For MgO (rock salt), we seek the share of Mg replaced by Zn giving a mean nearest-neighbour distance of 2.1094 Å, with a tolerance of 0.0010 Å, from PBEsol calculations carried out in GPAW 26.7.0. Calculations are available only at 0, 25, 50, 75 and 100 %.

The calculation at 25 %, the starting point, gives 2.1157 Å. With the value too high and only one point available, the direction is unclear. A second run at 75 % gives 2.1275 Å. The last step went the wrong way, so we try 0 % on the other side. This gives 2.1090 Å. With this, the search for 2.1094 Å is complete after three runs.